# Screening crystals that contain platinum for a chosen Young's modulus

We search 11 crystals that contain platinum for one with a Young's modulus of 56 GPa, within 5 GPa. Each candidate is calculated separately with WC in SIESTA. Earlier calculations provide the following values of mean nearest-neighbour distance for the candidates.

| candidate | mean nearest-neighbour distance (Å) |
|---|---|
| PdPt3 (Cu3Au type) | 2.765 |
| Pd3Pt (Cu3Au type) | 2.751 |
| PtSn2 (fluorite) | 2.816 |
| InPt3 (Cu3Au type) | 2.835 |
| Ga2Pt (antifluorite) | 2.582 |
| Al2Pt (antifluorite) | 2.574 |
| PtTeS (F-43m) | 2.496 |
| Ti2Pt (antifluorite) | 2.622 |
| CuPtSn2 (P-3m1) | 2.671 |
| Li2Pt (P6/mmm) | 2.493 |
| Pt3Ru (Cu3Au type) | 2.749 |

Among crystals that contain platinum, mean nearest-neighbour distance and Young's modulus mostly rise together: a larger mean nearest-neighbour distance tends to mean a higher Young's modulus. This guides our choice. The first candidate is Pd3Pt. Its Young's modulus comes out as 163 GPa. Above target. Ga2Pt has a smaller mean nearest-neighbour distance, 2.582 Å, and gives 54 GPa. This is the crystal we wanted. We stop here.